### Finding a crystal with a given minimum direct gap among crystals that contain indium

Take 13 crystals that contain indium. We look for a minimum direct gap of 3.9 eV, with a tolerance of 0.1 eV. We calculate one crystal after another with WC in FLEUR. The atoms were not relaxed in these runs. That step had been done before, with r2SCAN. We do know the mean atomic mass of every candidate. The table lists it:

```
candidate              mean atomic mass (u)
InTlTe2 (I4/mcm)                     143.60
InI (Cmcm)                           120.86
InP (wurtzite)                        72.90
In6WO12 (R-3)                         56.04
ScInS2 (R-3m)                         55.97
HfInAu (half-Heusler)                163.43
InAlN2 (C2/m)                         42.45
Sc2AlIn2N5 (C2/m)                     41.66
LuScIn2N4 (P2/m)                      63.20
Sc2AlInN4 (Cmmm)                      35.97
Sc2AlInO6 (R3)                        32.77
ScInN2 (R3m)                          46.95
ScAl2InN4 (P2/m)                      33.72
```

Here is a rule of thumb for crystals that contain indium. When the mean atomic mass is higher, the minimum direct gap is mostly smaller. Earlier results support this, and we use it to choose. Take ScInN2 first. It gives 1.3 eV. The result is too low, so the next mean atomic mass should be lower. Sc2AlInO6 has 32.77 u. It gives 3.9 eV. That is close enough to the target. This crystal is the one, and it took two runs to find.